Matching a wanted maximum zone-centre phonon frequency without LO shift within crystals with the rock-salt structure

This search runs through 11 crystals with the rock-salt structure one by one. It stops at a maximum zone-centre phonon frequency without LO shift of 140.94 cm⁻¹, within 5.00 cm⁻¹. All calculations use PBE+SOC in SIESTA 5.4.2.

The mean atomic mass of all candidates is already at hand:

```
candidate  mean atomic mass (u)
LiCl                      21.20
AgCl                      71.66
CsF                       75.95
CsCl                      84.18
RbF                       52.23
SrO                       51.81
KF                        29.05
NaBr                      51.45
NaCl                      29.22
MgO                       20.15
NaF                       20.99
```

Earlier results for crystals with the rock-salt structure show a trend. Those with a higher mean atomic mass mostly have a lower maximum zone-centre phonon frequency without LO shift. This guides the choice.

1. Candidate one is SrO. Result: 207.89 cm⁻¹.
2. That is too high. The next candidate has a higher mean atomic mass: AgCl, at 71.66 u. It gives 98.69 cm⁻¹.
3. The result falls short of the target. So the search moves to a lower mean atomic mass, picking RbF (52.23 u). The result is 142.40 cm⁻¹.

This is the crystal that was looked for. The search took three runs.